Matching the band gap of SrTe (rock salt) to a goal through the biaxial strain in the (001) plane

Using PBE in SIESTA 5.4.2, we look for the biaxial strain in the (001) plane that brings the band gap of SrTe (rock salt) to 2.172 eV, with a tolerance of 0.009 eV. The available settings are limited to -1.6, -0.8, 0, +0.8 and +1.6 %.

At 0 %, the first calculation yields 2.091 eV. The result falls short of the target, but one point alone gives no direction. A second run at +1.6 % yields 2.168 eV. The result is close enough to the target, so we are done after two runs.